Problem: from 14 crystals that contain copper, find a crystal with an elastic constant C33 of 139 GPa (tolerance 10 GPa). The elastic constant C33 is computed with PBE in the unnamed plane-wave code for one candidate at a time.

Earlier calculations have already determined the mean nearest-neighbour distance of each candidate. These values are listed here.

```
candidate           mean nearest-neighbour distance (Å)
NiCu3Pt2 (P-3m1)                                  2.596
GaInCu2O4 (P-3m1)                                 1.922
LiCuCl2 (P3m1)                                    2.356
InCu2Sb (P-6m2)                                   2.627
TiCu (NiAs type)                                  2.478
LaHf2CuO6 (P4/mmm)                                2.210
AlInCu2O4 (P-3m1)                                 1.916
ZnCuO2 (P-4m2)                                    1.985
ScInCu2O4 (P-3m1)                                 1.922
AlCuAg (I4mm)                                     2.622
MgCuO3 (R-3)                                      1.961
NaCuCl2 (P3m1)                                    2.428
GaInCu2O4 (P-6m2)                                 1.923
AlCuO2 (P6_3/mmc)                                 1.891
```

For crystals that contain copper, earlier results suggest that a larger mean nearest-neighbour distance usually comes with a lower elastic constant C33, so the choice follows that trend. The search begins with TiCu, and the result is 166 GPa. The last value is too high. Choosing a larger mean nearest-neighbour distance leads to AlCuAg, with a mean nearest-neighbour distance of 2.622 Å, which gives 135 GPa. After two runs, AlCuAg is found to meet the target with 135 GPa.